### Lattice parameter a of Zn2CdO3 (R3) as a function of share of Zn replaced by Mg

The search determines the share of Zn replaced by Mg at which the lattice parameter a of Zn2CdO3 (R3) reaches 5.8297 Å to within 0.0010 Å, using r2SCAN calculations in VASP 6.6.1. The runs are restricted to 0, 25, 50, 75 and 100 %.

A first calculation at 100 % yields 5.8389 Å. With the first run at the end of the range already too high, the remaining candidates lie on one side. Of these, 75 % comes next and gives 5.8303 Å. This is within the tolerance of the target, and the search ends.